**A beginner's guide to choosing among crystals of space group Fmmm that contain molybdenum by transverse speed of sound**

The task is to pick, from 12 crystals of space group Fmmm that contain molybdenum, the one whose transverse speed of sound is 2.152 km/s within 0.070 km/s. We work through the candidates one by one, using PET-OMAD-S in UPET 0.3.1.

The table below gives the mean atomic mass of each candidate, which we know beforehand.

```
candidate  mean atomic mass (u)
NbMoSi                       72
NbMo2                        95
TaMoSi                      102
TiMoSi                       57
Ta2Mo                       153
TaMo2                       124
ZrMoSi                       72
ReMo2                       126
W2MoSi6                      70
HfMoSi                      101
Ta2WMo2                     148
TiMo4                        86
```

For crystals of space group Fmmm that contain molybdenum, earlier results suggest that a higher mean atomic mass usually goes with a lower transverse speed of sound. This helps us decide which candidate to try.

First up is HfMoSi, for which we obtain 3.007 km/s. The result is above the target. Following the rule of thumb, we move to a higher mean atomic mass and choose Ta2WMo2 (148 u), which gives 2.194 km/s. We are now close enough to the target of 2.152 km/s, and this crystal is the one we wanted.